Searching crystals of four elements for a chosen Young's modulus

Among 13 crystals of four elements, we look for a Young's modulus of 119.37 GPa, within 10.00 GPa. Calculations with MACE-MPA-0 in MACE handle one candidate at a time. Each candidate's volume per atom is already known from past calculations. The table gathers them in one place.

\begin{tabular}{lr}
\hline
candidate & volume per atom (Å³) \\
\hline
Li2MgSnS4 (Pc) & 22.81 \\
AlGa2In2N5 (Imm2) & 12.96 \\
Sb4PClO4 (C2/m) & 19.00 \\
Eu2ZrTiO6 (P4/mmm) & 13.56 \\
Ti2GaCuO6 (R3) & 10.56 \\
Nb3WC2N2 (Pm) & 10.98 \\
ScIn2Cu3O6 (C2/m) & 14.03 \\
InB2As2P (P3m1) & 17.21 \\
TiAlCN (R3m) & 9.55 \\
YNbMn2O6 (Cc) & 14.21 \\
BaSr2Ta3O9 (Cmmm) & 13.63 \\
Al8C4S3O (R3m) & 15.10 \\
Mg6CdTe5Se2 (R3m) & 32.55 \\
\hline
\end{tabular}

In earlier results for crystals of four elements, those with a larger volume per atom mostly had a lower Young's modulus. This rule shapes which candidate comes next.

We start with Ti2GaCuO6. The calculation gives 163.02 GPa. The result is too high. The next pick is Eu2ZrTiO6, with a larger volume per atom of 13.56 Å³. It returns 232.35 GPa. The guide misleads here. The result for Eu2ZrTiO6 moved away from the target, showing that the volume per atom is not everything. We keep going. Since the value is too high, the next candidate is Sb4PClO4, with a larger volume per atom of 19.00 Å³. Its result is 35.49 GPa. The last two results define a straight line. It reaches the target at a volume per atom of roughly 16.68 Å³. InB2As2P, at 17.21 Å³, is the nearest candidate left, and it gives 77.52 GPa. A straight line through the last two results puts the target at a volume per atom of about 15.43 Å³. Of the candidates left, Al8C4S3O comes nearest, at 15.10 Å³. It gives 125.12 GPa. That makes this crystal the answer. It took five runs to find it.